There are 10 crystals that contain antimony to choose from. We want one with an effective electron mass of 0.104 mₑ, give or take 0.010 mₑ. Each candidate is calculated in turn with PBEsol in GPAW.

Past calculations have worked out the minimum direct gap for each of these crystals. The table below collects them.

| candidate | structure | minimum direct gap (eV) |
|---|---|---|
| Ca4BiSbO | I4mm | 1.102 |
| K4ZnSb2 | C222_1 | 1.022 |
| MgGeSb2 | I-42d | 0.315 |
| NaSbS3 | R3c | 0.378 |
| Li3Sb | P6_3/mmc | 1.811 |
| BiSbSe3 | C2 | 0.613 |
| Al2Ga3Sb3As2 | Cm | 0.358 |
| Al2SbAs | Cm | 0.612 |
| TiCdSb2S6 | R3 | 0.887 |
| NaSbTe2 | R-3m | 1.039 |

Earlier results for crystals that contain antimony show a pattern. Those with a larger minimum direct gap mostly have a larger effective electron mass. This guides the choice of the next candidate. The search begins with Al2Ga3Sb3As2. The calculation gives 0.042 mₑ. The result is below the target. We turn to a crystal with a larger minimum direct gap: Al2SbAs, at 0.612 eV. Its result is 0.104 mₑ. Al2SbAs meets the target of 0.104 mₑ, with 0.104 mₑ. The search took two runs.